# Finding a target density among crystals of space group C2/c that contain oxygen

We search 9 crystals of space group C2/c that contain oxygen for a density of 4.2 g/cm³, within 0.1 g/cm³, calculating one candidate at a time with rigid-ion Morse in LAMMPS. For each candidate, the table gives the known mean atomic mass.

\begin{tabular}{lr}
\hline
candidate & mean atomic mass (u) \\
\hline
CaGeSnO5 & 38.9 \\
Ba2ZnO3 & 64.7 \\
CaGe2O5 & 33.2 \\
TiGe2O6 & 32.1 \\
CaSi2O5 & 22.0 \\
SrNiSi2O6 & 29.8 \\
CaZnSi2O6 & 25.8 \\
CaTiSiO5 & 24.5 \\
CaSn2O5 & 44.7 \\
\hline
\end{tabular}

Earlier results on crystals of space group C2/c that contain oxygen point to a trend: where the mean atomic mass is higher, the density is mostly higher. This trend guides the choice.

Our first choice, CaSi2O5, yields 3.5 g/cm³.

Too low. A higher mean atomic mass should help, so we try TiGe2O6 (32.1 u) and get 4.1 g/cm³.

With this crystal the search is complete after two runs, since it is the one we are looking for.